Solution: choosing the biaxial strain in the (0001) plane that gives GeSn2Te3 (P-3m1) its wanted in-plane stress

The task is to find the biaxial strain in the (0001) plane at which GeSn2Te3 (P-3m1) has an in-plane stress of 0.5 GPa, within 0.1 GPa. The runs use PBEsol in VASP 6.6.1. At settings other than -2, -1, +1 and +2 %, no runs are possible.

A first calculation at -2 % yields -1.5 GPa. Next step: -1 %, chosen because the value is too low and more stretching needs more tensile stress. This run gives -0.7 GPa. The straight line through the last two points meets the target near +0.5 %. Next, then, is +1 %, with 0.5 GPa. The search therefore ends here, after three runs, with a result close enough to 0.5 GPa.